## Locating a wanted maximum zone-centre phonon frequency without LO shift among crystals of space group Pm that contain germanium

The aim is to identify, among 8 crystals of space group Pm that contain germanium, one with a maximum zone-centre phonon frequency without LO shift of 369 cm⁻¹ within 5 cm⁻¹, and to this end the candidates are calculated one at a time with MACE-MPA-0 in MACE.

The volume per atom of each candidate, known from earlier calculations, is listed in the following table.

```json
[
  {"candidate": "Pt5IrSiGe2", "volume per atom (Å³)": 15.4},
  {"candidate": "CoPd3SiGe3", "volume per atom (Å³)": 15.2},
  {"candidate": "Si2Ge3PbN8", "volume per atom (Å³)": 12.8},
  {"candidate": "Ni7IrSi6Ge2", "volume per atom (Å³)": 12.8},
  {"candidate": "PdPt5SiGe2", "volume per atom (Å³)": 15.4},
  {"candidate": "ZrHfSiGe", "volume per atom (Å³)": 17.9},
  {"candidate": "Ge3Sn4Pb", "volume per atom (Å³)": 31.3},
  {"candidate": "NiPtRu2Ge4", "volume per atom (Å³)": 15.3}
]
```

Earlier results for crystals of space group Pm that contain germanium show that those with a larger volume per atom mostly have a lower maximum zone-centre phonon frequency without LO shift, and this trend guides the choice of candidates.

1. Starting with Si2Ge3PbN8, the calculation gives a maximum zone-centre phonon frequency without LO shift of 828 cm⁻¹.
2. Since this is too high, a crystal with a larger volume per atom is taken next: ZrHfSiGe, with a volume per atom of 17.9 Å³, which gives 341 cm⁻¹.
3. Because the value is below the target, Pt5IrSiGe2 is tried next, since its volume per atom of 15.4 Å³ is smaller. It returns 370 cm⁻¹.

This crystal thus meets the target of 369 cm⁻¹, which concludes the search.